We search among 13 crystals that contain zirconium for one with a formation energy of −3.22 eV/atom within 0.10 eV/atom, computing one candidate at a time with MACE-MPA-0 in MACE 0.3.16. Before the search starts, we list the mean nearest-neighbour distance of each candidate from earlier calculations.

```
candidate            mean nearest-neighbour distance (Å)
ZrZnCu2Se4 (I-42m)                                  2.47
Zr2HfTaNb4W4 (Pmm2)                                 2.86
BaSrZr2O6 (Pm)                                      2.24
Ba3ZrNb2O9 (P4/mmm)                                 2.26
ZrHfSi2O8 (I-4)                                     1.75
ZrCo3Ni3Si6 (Cmm2)                                  2.38
ZrHfGe2O8 (Amm2)                                    1.95
ZrAlFe4 (Pmma)                                      2.51
Sr2ZrHfO6 (Pmma)                                    2.18
ZrTiO4 (P2_1/m)                                     1.97
Zr3HfS8 (Pmmm)                                      2.70
ZrNi (CsCl type)                                    2.79
ZrSnS4 (P-4m2)                                      2.52
```

The choice follows a trend seen in earlier results for crystals that contain zirconium. Those with a larger mean nearest-neighbour distance mostly also have a higher formation energy.

We begin with ZrSnS4 and find −0.73 eV/atom. Since the result is too high, we go to a smaller mean nearest-neighbour distance: ZrHfGe2O8, at 1.95 Å, gives −2.47 eV/atom. Too high. Next comes ZrHfSi2O8, with a smaller mean nearest-neighbour distance of 1.75 Å. We obtain −3.24 eV/atom. That is within the tolerance, so the search has found its crystal.